Among 9 crystals of the CsCl type, we want one with a volume per atom of 12.07 Å³, give or take 0.50 Å³. The calculations use HSE06 in the unnamed plane-wave code and treat one candidate per run. The following table gives the known mean atomic mass of each candidate.

| candidate | mean atomic mass (u) |
|---|---|
| SnSe | 98.84 |
| VCo | 54.94 |
| AlNi | 42.84 |
| AlPd | 66.70 |
| PbSe | 143.09 |
| ScCu | 54.25 |
| GeSe | 75.80 |
| CoMo | 77.44 |
| AlRu | 64.03 |

To choose the next candidate, the workflow relies on earlier results for crystals of the CsCl type: in these, a higher mean atomic mass mostly comes with a larger volume per atom.

For the first candidate, GeSe, the calculation gives 20.24 Å³. Since the value is too high, we pick ScCu, whose mean atomic mass is lower at 54.25 u. The calculation gives 17.41 Å³. Too high, so we choose a lower mean atomic mass. The next candidate is AlNi (42.84 u), which gives 11.74 Å³. Since this matches 12.07 Å³ within the tolerance, the search ends with this crystal.